Among 13 crystals that contain scandium, we look for one with a band gap of 0.473 eV, to within 0.100 eV. Candidates are calculated one after another with PBEsol in VASP 6.6.1.

Previous calculations supply the formation energy for all candidates. They are collected in the following table.

\begin{tabular}{lrr}
\hline
candidate & structure & formation energy (eV/atom) \\
\hline
MgSc2In2CdO8 & Pm & -2.328 \\
ScAl2B5N8 & Cm & -1.001 \\
CsScSe2 & R-3m & -1.597 \\
ScZn2Ni & Heusler & -0.329 \\
Sc2AsN & Cm & -1.376 \\
Sc2AlGaInN5 & Imm2 & -1.040 \\
Sc3Cd2AgSn3 & Amm2 & -0.410 \\
YSc2AlO6 & Cm & -3.384 \\
YSc4InN6 & P2/m & -1.646 \\
LiScSe2 & I4\_1/amd & -1.581 \\
MgScGaO4 & R3m & -2.791 \\
YSc3InN5 & Cmcm & -1.532 \\
YScIn2N4 & Pmm2 & -0.894 \\
\hline
\end{tabular}

For crystals that contain scandium, earlier results link formation energy and band gap: where the formation energy is higher, the band gap is mostly smaller. This trend guides the choice.

We start with YSc3InN5 and obtain 0.332 eV.

The result is too low. With a lower formation energy of −1.646 eV/atom, YSc4InN6 is next and gives 0.416 eV.

The match is within the tolerance, so the search over crystals is complete.